Which of the crystals of space group Amm2 that contain oxygen has the wanted formation energy

This search goes through 10 crystals of space group Amm2 that contain oxygen to find a formation energy of −2.3036 eV/atom, within 0.0600 eV/atom. We calculate the formation energy with LDA in the unnamed plane-wave code for one crystal at a time. The following table collects the mean nearest-neighbour distance of the candidates, as earlier calculations give it.

```json
[
  {"candidate": "SrTaNb2O6", "mean nearest-neighbour distance (Å)": 2.0254},
  {"candidate": "NaLaZr2O6", "mean nearest-neighbour distance (Å)": 2.1081},
  {"candidate": "TaNb2PbO6", "mean nearest-neighbour distance (Å)": 2.0480},
  {"candidate": "CaTaNb2O6", "mean nearest-neighbour distance (Å)": 2.0057},
  {"candidate": "CaMgCo4O8", "mean nearest-neighbour distance (Å)": 1.8988},
  {"candidate": "CaGeSnPb5O2", "mean nearest-neighbour distance (Å)": 2.5046},
  {"candidate": "TaPb2BiO6", "mean nearest-neighbour distance (Å)": 2.0507},
  {"candidate": "Sr5CaGeSnO2", "mean nearest-neighbour distance (Å)": 2.6198},
  {"candidate": "LiTaO3", "mean nearest-neighbour distance (Å)": 1.8815},
  {"candidate": "CaMg5GeSnO2", "mean nearest-neighbour distance (Å)": 2.2917}
]
```

Earlier results for crystals of space group Amm2 that contain oxygen guide the search. In these crystals, the formation energy is mostly higher when the mean nearest-neighbour distance is larger. We begin with LiTaO3 and obtain −2.9002 eV/atom. Since the value is too low, we choose TaPb2BiO6, with a larger mean nearest-neighbour distance of 2.0507 Å. The calculation gives −1.9036 eV/atom. A linear estimate from the last two results points to a mean nearest-neighbour distance near 1.9828 Å. The closest remaining candidate is CaTaNb2O6 (2.0057 Å), which yields −2.6514 eV/atom. A straight line through the last two results puts the target at a mean nearest-neighbour distance of about 2.0266 Å. Among the crystals left, SrTaNb2O6 comes nearest with 2.0254 Å, and it gives −2.6557 eV/atom. Here the rule of thumb fails: SrTaNb2O6 moves away from the target, which shows that the mean nearest-neighbour distance is only part of the picture. A larger mean nearest-neighbour distance should raise the value, so we try TaNb2PbO6 (2.0480 Å) and find −2.2727 eV/atom. So the search ends here, with the crystal it looks for.